We looked for the pressure that brings the mean nearest-neighbour distance of TaC (rock salt) to 2.2134 Å (tolerance 0.0010 Å), calculating with PBE in CP2K. Calculations can only be run at the following settings: 0, 2.5, 5, 7.5 and 10 GPa.

At 0 GPa the result is 2.2302 Å. So far the result is too high, and pressure usually brings the atoms closer together. That points to 5 GPa, which gives 2.2192 Å. From the last two runs, a linear estimate gives roughly 7.6 GPa. The run at 7.5 GPa, the closest available, yields 2.2139 Å. That falls within the tolerance, which ends the search after three runs.